### Setting the transverse strain of Zr2Hf2N3 (R3m) through adjustment of the strain along [0001] under uniaxial stress

For Zr2Hf2N3 (R3m), the strain along [0001] under uniaxial stress is sought at which the transverse strain equals -0.184 % within 0.040 %. The search uses r2SCAN as implemented in VASP. Calculations can be run only at the following settings: -1.6, -0.8, +0.8 and +1.6 %.

The first run, at +1.6 %, gives -0.373 %. The value so far is too low. Since a crystal that is stretched in one direction usually shrinks across it, the next setting lies on the side this indicates, and +0.8 % gives -0.196 %. With this the target of -0.184 % is met to within tolerance, and no further runs are needed.